Which of 10 crystals of the CsCl type has a Debye temperature of 314.9 K, within 7.0 K? The Debye temperature is calculated with EAM in LAMMPS, one candidate at a time.

Previous calculations supply the volume per atom for all candidates. They are collected in the following table.

| candidate | volume per atom (Å³) |
|---|---|
| TaW | 16.773 |
| WMo | 15.899 |
| TaMo | 16.724 |
| AlNi | 11.357 |
| TiNi | 14.150 |
| FeCo | 11.373 |
| TaFe | 13.844 |
| AgMo | 16.427 |
| TiMo | 16.375 |
| AlCo | 10.938 |

The choice of candidate rests on a trend from earlier results for crystals of the CsCl type. Those with a larger volume per atom mostly show a lower Debye temperature.

Starting with TiNi, the Debye temperature comes out as 362.6 K. The result is too high. With a larger volume per atom of 15.899 Å³, WMo is next and gives 405.5 K. The result for WMo moved away from the target, against the rule of thumb. So the volume per atom is not all that counts, and the search goes on. A larger volume per atom should lower the result, so TaW (16.773 Å³) follows and gives 311.1 K. The match is within the tolerance, so the search over crystals is complete.